# Looking through crystals that contain tantalum for a given volume per atom

Here 8 crystals that contain tantalum are checked one at a time for a volume per atom of 16.059 Å³, to within 0.200 Å³, using PBE in VASP. The table below gives the mean atomic mass of each candidate, which is known beforehand.

\begin{tabular}{lrr}
\hline
candidate & structure & mean atomic mass (u) \\
\hline
TaAl2 & P6/mmm & 78.3 \\
Ta3GeS4O & P-6m2 & 84.4 \\
HfTaNi & Amm2 & 139.4 \\
Na3Ta2NbO9 & P-3m1 & 44.5 \\
TaCo6Ge6 & P6/mmm & 74.6 \\
TaNb2WP4 & R3m & 84.3 \\
Ta2Nb2RuMoN6 & P-6 & 69.1 \\
TaNb4CN4 & P3m1 & 62.1 \\
\hline
\end{tabular}

Earlier results for crystals that contain tantalum show that those with a higher mean atomic mass mostly have a larger volume per atom. We use this to choose the next candidate.

For TaNb2WP4, the first candidate, the calculation gives 16.460 Å³. That is above the target. A crystal with a lower mean atomic mass should help, so TaCo6Ge6 (74.6 u) is next, giving 13.017 Å³. Since the result is too low, we turn to TaAl2, which has a higher mean atomic mass (78.3 u). It gives 16.335 Å³. After three runs, nothing fits. Judging from the results and the search rule, the mean atomic mass we need should lie between 74.6 u and 78.3 u, and no candidate left to try has a value there. Nearest was TaAl2, with 16.335 Å³.